### Finding the strain along [1-100] under uniaxial stress that gives NbN (NiAs type) the wanted density

The task here is to find the strain along [1-100] under uniaxial stress at which NbN (NiAs type) has a density of 8.567 g/cm³, allowing 0.007 g/cm³ either way. The calculations use HSE06 in the unnamed plane-wave code. The settings at which I am able to carry out runs are -1.5, -0.75, 0, +0.75 and +1.5 %.

I begin at 0 %, which gives 8.494 g/cm³. My result is too low at this point. Since stretching a crystal usually lowers its density, the next setting should be -1.5 %. It gives 8.562 g/cm³. This is within the tolerance, so the search ends here.